# Control of entropy at 298 K in SiC (zinc blende) by share of Si replaced by Sn

In this example, runs with PBEsol in VASP 6.6.1 are made at different settings of share of Si replaced by Sn until the entropy at 298 K of SiC (zinc blende) lies within 0.60 J/(K·mol of atoms) of 8.58 J/(K·mol of atoms). Calculations are available only at the following settings: 0, 25, 50, 75 and 100 %.

Starting at 25 %, the calculation gives 11.36 J/(K·mol of atoms).

The value is above the target. Since a single point gives no direction, a second run follows at 75 %. It gives 17.18 J/(K·mol of atoms).

From a linear estimate based on the last two runs, the target should be reached at roughly 1 %. The nearest available setting is 0 %, so the next run is made there. It gives 8.51 J/(K·mol of atoms).

This is within the tolerance, so the search ends.